## Determination of the biaxial strain in the (0001) plane that yields a target band gap in SrSb2O6 (P-31m)

This study seeks the biaxial strain in the (0001) plane that brings the band gap of SrSb2O6 (P-31m) to 2.77 eV, within 0.03 eV, by means of RPBE calculations with SIESTA 5.4.2. Calculations could be carried out only at -3.6, -2.4, -1.2 and 0 %.

A first calculation is made at 0 %, giving 2.39 eV. A result that is too low at the outermost setting leaves only one direction open. The subsequent run therefore used -2.4 %, for which the value was 2.77 eV. With this result inside the tolerance, the search is complete after two runs in total.